## Search over biaxial strain in the (110) plane for a set volume per atom in AlGa2As3 (P-4m2)

This search looks for the biaxial strain in the (110) plane giving AlGa2As3 (P-4m2) a volume per atom of 23.0 Å³, with a tolerance of 0.1 Å³. Each run is a PBEsol calculation in GPAW. Only 0, +1.5, +3 and +4.5 % are on offer as run settings.

At +1.5 % the calculation returns 23.4 Å³. Current result too high. Physically, stretching a crystal usually gives it more volume. That points towards 0 %, which returns 23.0 Å³. That meets the target: 0 %, with 23.0 Å³, after two runs in all.